This record covers a search among 10 crystals of three elements for a maximum zone-centre phonon frequency without LO shift of 166 cm⁻¹ within 20 cm⁻¹. The maximum zone-centre phonon frequency without LO shift of each candidate was calculated individually, using PBEsol in GPAW.

Values of volume per atom for all candidates, taken from previous calculations, were as follows.

```
candidate	volume per atom (Å³)
KNa2P (Heusler)	22.961
YTlS2 (R-3m)	24.951
LiGa2Ag (Heusler)	15.781
Mg2AsI (R3m)	31.198
NaCdF3 (cubic perovskite)	16.467
Sn3TeSe2 (P-3m1)	27.654
Al3NiPt (P3m1)	14.803
Ca2SeS (P-6m2)	29.287
Si5Ge4C (Imm2)	18.663
RuWN (P4/nmm)	11.347
```

Among crystals of three elements, earlier data showed volume per atom and maximum zone-centre phonon frequency without LO shift mostly moving in opposite directions: a larger volume per atom usually meant a lower maximum zone-centre phonon frequency without LO shift. Candidates were picked accordingly. The initial candidate, NaCdF3, yielded a maximum zone-centre phonon frequency without LO shift of 456 cm⁻¹. With the result too high, the search moved to a larger volume per atom: Sn3TeSe2 (27.654 Å³), which gave 152 cm⁻¹. This crystal matched the requirement, and the search ended after two runs.